We search 9 crystals that contain gallium for a crystal with an effective electron mass of 0.287 mₑ, accepting deviations up to 0.020 mₑ. Each candidate is calculated separately with WC in SIESTA. The following table lists the band gap of each candidate, as known from earlier calculations.

| candidate | structure | band gap (eV) |
|---|---|---|
| LuGaO3 | C2/m | 3.0 |
| AlGaIn2O6 | R3 | 1.9 |
| Zn2Al3GaO8 | R-3m | 3.6 |
| GaAlAs2 | Cm | 1.1 |
| Al3Ga3As4P2 | Cm | 1.3 |
| Al3Ga2As4P | Imm2 | 1.2 |
| AlGa2As2P | P3m1 | 1.0 |
| Ba2ScGaO4F2 | I4/mmm | 3.3 |
| ScGaCu2O4 | P-3m1 | 1.0 |

The choice of candidate follows a trend seen in earlier results for crystals that contain gallium: where the band gap is larger, the effective electron mass is mostly larger as well.

1. We begin with Al3Ga2As4P, and the calculation gives 0.113 mₑ.
2. Because the last result is too low, we move to AlGaIn2O6, whose band gap of 1.9 eV is larger. The calculation yields 0.218 mₑ.
3. The result is below the target, so we continue with LuGaO3, a candidate with a larger band gap (3.0 eV), and obtain 0.328 mₑ.

With the target set at 0.287 mₑ, the computed values and the rule behind the search indicate that the crystal sought should have a band gap somewhere between 1.9 eV and 3.0 eV. None of the untried candidates lies in that range, so the search ends after three runs. The result that came nearest was 0.328 mₑ, obtained for LuGaO3.